Among 8 crystals that contain indium, the aim is one with a minimum direct gap of 0.91 eV, give or take 0.06 eV. The minimum direct gap is calculated with HSE06 in the unnamed plane-wave code for one candidate after another. Before these calculations, the crystal structures had been relaxed with PBE. The table below lists the mean atomic mass of each candidate, known beforehand.

| candidate | structure | mean atomic mass (u) |
|---|---|---|
| AlIn2N3 | P3m1 | 50 |
| Ga2In3N5 | R3m | 55 |
| Sc8Al2GaInN12 | P-1 | 32 |
| AlInCdO4 | R3m | 45 |
| ScInO3 | P6_3/mmc | 42 |
| Al3In2BN6 | P3m1 | 34 |
| GaInAsP | R3m | 73 |
| GaInB2N4 | P3m1 | 33 |

Guided by earlier results for crystals that contain indium, the search relies on the finding that those with a higher mean atomic mass mostly show a smaller minimum direct gap.

1. The first candidate is ScInO3, and its minimum direct gap comes out as 3.73 eV.
2. Above the target, then. Next in line is GaInAsP, chosen for its higher mean atomic mass of 73 u, and it gives 0.91 eV.

This is the crystal the search was looking for, found after two runs.